Question: at which biaxial strain in the (001) plane does the density of MnFeNi2 (Pmmm) reach 8.986 g/cm³, within 0.020 g/cm³? Calculations with PBEsol in VASP 6.6.1 are used to answer it. The settings at which a run can be performed are -2, -1, 0, +1 and +2 %, and no intermediate values are available.

The first run, at 0 %, gives 8.745 g/cm³. -2 % is chosen next because the value so far is too low and stretching a crystal usually lowers its density. It gives 8.982 g/cm³. That lies within the tolerance, so no further run is needed. Total: two runs.